The volume per atom of WMo2N3 (P-6m2) is to be brought to 9.704 Å³, within 0.006 Å³, by varying the strain along [0001] under uniaxial stress. Each run is a PBEsol calculation in Quantum ESPRESSO. The accessible settings are limited to -3, -2, -1 and 0 %.

Starting at 0 %, the result is 9.822 Å³. -2 % is chosen next, because the value is too high and stretching a crystal usually gives it more volume. It gives 9.739 Å³.

A straight line through the last two runs reaches the target at about -2.8 %. The nearest available setting is -3 %, which gives 9.702 Å³. The target 9.704 Å³ is met within the tolerance, and the search ends.